Using RPA@HF in VASP, I searched 10 crystals of space group I-42d for a cohesive energy of 3.168 eV/atom, within 0.050 eV/atom, one calculation at a time. The geometries were relaxed beforehand, using r2SCAN.

Here is the mean atomic mass of each candidate, known in advance:

```
candidate	mean atomic mass (u)
LiBS2	20.5
AgAsN2	52.7
CuPN2	30.6
AgPN2	41.7
CuBS2	34.6
SnSe2	92.2
LiAlO2	16.5
SnS2	60.9
NaPN2	20.5
LiAlS2	24.5
```

Among crystals of space group I-42d, earlier results suggest that a higher mean atomic mass mostly goes with a lower cohesive energy. That gave me a way to choose.

First up is SnSe2, with a cohesive energy of 2.821 eV/atom.

The result is below the target, so I picked SnS2, whose mean atomic mass is lower at 60.9 u. It gives 3.143 eV/atom.

This crystal fits the target of 3.168 eV/atom, and I stopped there after two runs.